## Mg3ZnO4 (Cmmm): lattice parameter a as a function of share of Mg replaced by Ge

Which share of Mg replaced by Ge gives Mg3ZnO4 (Cmmm) a lattice parameter a of 6.6333 Å? The tolerance is 0.0300 Å. Runs with PBE in SIESTA settle this. The permitted settings are 0, 33.3, 66.7 and 100 %. Runs at other settings are not possible.

At 66.7 % the result is 6.4251 Å.

The value is too low. One run gives no direction. The second run, at 100 %, yields 6.6505 Å.

This value counts as a match for the target of 6.6333 Å. The search ends here.